We search 9 crystals that contain strontium for a transverse speed of sound of 3.5 km/s, within 0.1 km/s, calculating one candidate at a time with GAM in VASP 6.6.1. What we know beforehand is the mean atomic mass of every candidate, listed here:

| candidate | structure | mean atomic mass (u) |
|---|---|---|
| SrRhAs | P6_3/mmc | 88 |
| SrIrAs | P6_3/mmc | 118 |
| SrCa2S3 | P-3m1 | 44 |
| SrB2C2 | I4/mcm | 27 |
| SrCa2AsN | P4/mmm | 51 |
| SrCa2Se3 | P-3m1 | 67 |
| SrCa2Te3 | P-3m1 | 92 |
| Sr2Au2AsP | P-6m2 | 113 |
| SrCa2SbN | P4/mmm | 61 |

Within crystals that contain strontium, those with a higher mean atomic mass have in earlier results mostly shown a lower transverse speed of sound, so the mean atomic mass serves as a guide when choosing among the candidates.

The search starts with SrCa2Te3, for which the result is 2.2 km/s. As this falls short, the next choice is SrCa2AsN, whose mean atomic mass of 51 u is lower, and its result is 3.4 km/s. This crystal satisfies the target of 3.5 km/s, which ends the search.